Which of these 11 crystals of space group P6_3/mmc that contain rhenium has a volume per atom of 14.20 Å³, to within 0.40 Å³? We work through them one at a time with PBE in VASP. Below is the mean atomic mass of each candidate, known before the search starts.

```
candidate	mean atomic mass (u)
ZrRe2	154.55
CaReH9	21.40
Mn9CoRe4	92.73
Ho9VRe3Pb	164.37
Mn9Ru3ReB	71.05
Zr2VRe3	132.00
Hf9Mn3ReAs	145.17
Re2C	128.14
BaReH9	30.24
SrReH9	25.72
Fe2Re	99.30
```

For crystals of space group P6_3/mmc that contain rhenium, earlier results show a volume per atom that is mostly larger where the mean atomic mass is higher. We let this guide which candidate to try.

The first candidate is Ho9VRe3Pb. Its volume per atom comes out as 24.90 Å³. The result is above the target. We move to a lower mean atomic mass and pick BaReH9 (30.24 u), which gives 10.53 Å³. A linear estimate from the last two results points to a mean atomic mass of about 64.50 u. The closest remaining candidate is Mn9Ru3ReB, at 71.05 u. It gives 13.76 Å³. A straight line through the last two results puts the target at a mean atomic mass of about 76.61 u. Of the candidates left, Mn9CoRe4 comes nearest (92.73 u), and it gives 14.39 Å³. Mn9CoRe4 gives 14.39 Å³, within tolerance. We needed four runs to find it.